## Finding the share of Cu replaced by Ni at which Cu3Sn (Pmmn) reaches a set density of states near the Fermi level

This search looks for the share of Cu replaced by Ni that gives Cu3Sn (Pmmn) a density of states near the Fermi level of 0.837 states/eV per atom, within 0.030 states/eV per atom. All runs use r2SCAN in GPAW. Calculations can be done for 0, 16.7, 50 and 100 % and for no other settings.

The search starts at 16.7 %, which gives 0.334 states/eV per atom. Below target. With one point the trend is unknown, so 0 % is tried next. Result: 0.254 states/eV per atom. The value moved away from the target. 50 %, on the other side, gives 0.486 states/eV per atom. The value moved toward the target but did not reach it. 100 %, further on, gives 0.850 states/eV per atom. This is close enough. The search is complete after four runs.

All runs are listed below in the order they were made.

```
share replaced (%),DOS within 0.4 eV of the Fermi level (states/eV per atom)
16.7,0.334
0,0.254
50,0.486
100,0.850
```